Goal: the biaxial strain in the (111) plane at which ZnSe (zinc blende) has a band gap of 2.46 eV, within 0.02 eV. Calculations with TASK in GPAW. Before these runs, each structure was relaxed with PBE. Choice of setting is restricted to 0, +1, +2 and +3 %.

Beginning at 0 %: 2.70 eV.
Too high at the first run, which used the outermost setting. The next run therefore uses +2 % and gives 2.46 eV.
The target of 2.46 eV is met within tolerance, so the search stops here.